# Matching a target minimum direct gap across crystals that contain aluminium

We search 13 crystals that contain aluminium for one with a minimum direct gap of 6.280 eV, within 0.200 eV, and calculate each candidate in turn with r2SCAN in VASP 6.6.1. We relax the crystal structures with PBEsol before these calculations.

We start from the mean atomic mass, already known for all candidates:

```
candidate           mean atomic mass (u)
Sc2Al2GaInN6 (C2)                     34
Al2Fe3Si3 (P-1)                       38
AlGaTe3 (Cm)                          96
La2AlGaO6 (P4/mmm)                    47
Sc4AlN5 (I4/mmm)                      28
AlHO2 (Pa-3)                          15
AlInO3 (R3m)                          38
LaScAl2O6 (I-42m)                     33
AlGa3B2N6 (Cm)                        28
Li2AlGaO4 (C2/m)                      22
AlGaIn2S6 (P-6m2)                     52
ScAlBi2O6 (C2/m)                      59
Al2GaIn2N5 (R3m)                      42
```

Earlier results for crystals that contain aluminium suggest a rule of thumb. If the mean atomic mass is higher, the minimum direct gap is mostly smaller, and this steers the search.

For AlInO3, the first candidate, we get 3.115 eV.

Since the value is too low, we try AlHO2, which has a lower mean atomic mass (15 u). It gives 6.356 eV.

That makes this crystal the one we want, and we stop here.